You want to know which of 13 crystals of three elements comes to a minimum direct gap of 9.43 eV, give or take 0.20 eV. I work through them one at a time with HSE06@PBE in GPAW. I relaxed the crystal structures beforehand with PBEsol, a different method from the one behind these values. I start from the known mean atomic mass of the candidates, listed here.

<table>
<tr><th>candidate</th><th>structure</th><th>mean atomic mass (u)</th></tr>
<tr><td>Rb2Hf2O5</td><td>P4/mmm</td><td>67.5</td></tr>
<tr><td>Ga5AsP4</td><td>Cm</td><td>54.7</td></tr>
<tr><td>In7As3P4</td><td>Cm</td><td>82.3</td></tr>
<tr><td>SrCa3F8</td><td>Pm-3m</td><td>30.0</td></tr>
<tr><td>KTaO3</td><td>cubic perovskite</td><td>53.6</td></tr>
<tr><td>MgSnO3</td><td>Pnma</td><td>38.2</td></tr>
<tr><td>Si2GeN4</td><td>P1</td><td>26.4</td></tr>
<tr><td>NaLaS2</td><td>R-3m</td><td>56.5</td></tr>
<tr><td>NaTaO3</td><td>cubic perovskite</td><td>50.4</td></tr>
<tr><td>Zr2N2O</td><td>C2/m</td><td>45.3</td></tr>
<tr><td>KHgO</td><td>C2/m</td><td>85.2</td></tr>
<tr><td>Cd2HgS3</td><td>I-4m2</td><td>86.9</td></tr>
<tr><td>Ba2Hf7O16</td><td>R-3</td><td>71.2</td></tr>
</table>

For crystals of three elements, earlier results show the minimum direct gap mostly falling as the mean atomic mass rises. I use this to pick the next candidate.

For Zr2N2O, the first candidate, the minimum direct gap comes out at 3.35 eV.

Since the result lies below the target, I pick SrCa3F8, whose mean atomic mass is lower at 30.0 u. It gives 9.32 eV.

This lies within the tolerance, so the search ends with this crystal after two runs.